For Mg5ZnO6 (C2/m), the shear strain between [001] and [010] giving a mean nearest-neighbour distance of 2.0781 Å, to within 0.0020 Å, was sought through a series of calculations with rigid-ion Morse in LAMMPS. Calculations could be carried out only at 0, +1.5, +3 and +4.5 %.

A first calculation at 0 % yielded 2.1072 Å. The value from the first run was too high, and that run had already used a setting at the limit of the range. This left settings on one side only. The run with +3 % gave 2.0790 Å. The result lay within the tolerance around the target of 2.0781 Å, so no further run was made.